## Finding the strain along the line at right angles to a shortest lattice vector under uniaxial stress that gives GeSnS4 (single layer) a target minimum direct gap

Aim: find the strain along the line at right angles to a shortest lattice vector under uniaxial stress at which GeSnS4 (single layer) has a minimum direct gap of 1.99 eV, within 0.01 eV, using HSEsol in VASP 6.6.1. Structures come from an earlier relaxation with PBE. The only available settings are -2, -1, 0, +1 and +2 %.

Starting at 0 % gives 1.90 eV.

The result is too low. To find the direction, a second run is made at -1 %, which gives 1.81 eV.

The linear estimate from the last two runs is about +1.0 %, so the next run is at +1 %, the nearest setting: 1.96 eV.

The last step moved toward the target but fell short, so the next run is at +2 %, further on. It gives 1.99 eV.

The run at +2 % gives 1.99 eV, which meets the target of 1.99 eV.